The aim here is to identify, among 10 films that contain silicon, a crystal whose minimum direct gap equals 0.9 eV within 0.1 eV. Candidates are calculated one after another with PBE in GPAW. For each candidate, the mean nearest-neighbour distance has been determined in earlier calculations. These values are collected below.

| candidate | crystal structure | film | mean nearest-neighbour distance (Å) |
|---|---|---|---|
| Si3Ge2C(100) | Imm2 | 3.6 Å | 2.00 |
| SiGe5C2(11-20) | – | 7 Å, Si at the surface | 2.09 |
| Si3Ge3SnC(010) | Cm | 3.8 Å | 2.14 |
| HfSiSe(100) | P4/nmm | 7.1 Å | 2.61 |
| HfSiO4(010) | Cmmm | 16.4 Å | 1.87 |
| Si2N2O(010) | Cmc2_1 | 11.1 Å | 1.67 |
| TiSiC2(11-20) | P6_3mc | 6.4 Å | 1.88 |
| ZnSiN2(010) | Pna2_1 | 15.8 Å | 1.81 |
| MgSiN2(100) | Pna2_1 | 5.3 Å | 1.76 |
| CaMgAl4Si4(11-20) | – | 8 Å, Mg at the surface | 2.57 |

Earlier results for films that contain silicon show that those with a larger mean nearest-neighbour distance mostly have a smaller minimum direct gap, and this guides the choice of candidates. CaMgAl4Si4(11-20) is calculated first and gives 0.3 eV. Since the value falls short of the target, the next candidate should have a smaller mean nearest-neighbour distance. The choice falls on Si3Ge3SnC(010) (2.14 Å), which gives 0.9 eV. The result matches the target of 0.9 eV, so this crystal is the one sought.